Which of 10 crystals of four elements has a band gap of 3.6 eV within 0.1 eV is determined by rVV10 calculations in Quantum ESPRESSO 7.5, one candidate at a time. The calculations use structures relaxed with PBE.

The candidates, with their known mean atomic mass:

| candidate | mean atomic mass (u) |
|---|---|
| ZnAl2P2I2 (C2) | 62.16 |
| Ba2CaTeO6 (I4/m) | 53.83 |
| TiVW2Si4 (Pmm2) | 72.35 |
| GaIn3Se3S3 (P1) | 74.73 |
| AlIn4As3P2 (R3m) | 77.30 |
| BaSn2PbO6 (I-42m) | 67.79 |
| YSc2InN4 (Cmmm) | 43.71 |
| Al10GaBN12 (P1) | 21.60 |
| YPbPS (P4/mmm) | 89.78 |
| YAl2GaO6 (R32) | 30.86 |

Earlier results for crystals of four elements show that those with a higher mean atomic mass mostly have a smaller band gap, which guides the choice. The search begins with YPbPS, at 0.0 eV. The result is too low. Next is YAl2GaO6, whose mean atomic mass is lower (30.86 u), giving 2.6 eV. This is too low, so a crystal with a lower mean atomic mass is next: Al10GaBN12, at 21.60 u. It gives 3.6 eV. This lies within tolerance, so this crystal is the one sought.